Calculations with PW91 in VASP 6.6.1 are used to find the pressure at which LiBS2 (R3m) has a change in volume per atom of -3.292 %, to within 0.400 %. Calculations are available for 2, 4, 6 and 8 GPa only.

The search is started at 8 GPa, which gives -10.253 %. Since the value at the extreme setting was already too low, the search is limited to the settings on one side. 6 GPa is tried next and gives -8.202 %. The target is estimated at about 1.2 GPa by a straight line through the last two points. A run at 2 GPa, the nearest available setting, gives -3.196 %. With this, the tolerance is satisfied. In total, three runs were made.

The table below gives every run in the order performed.

| pressure (GPa) | change in volume (%) |
|---|---|
| 8 | -10.253 |
| 6 | -8.202 |
| 2 | -3.196 |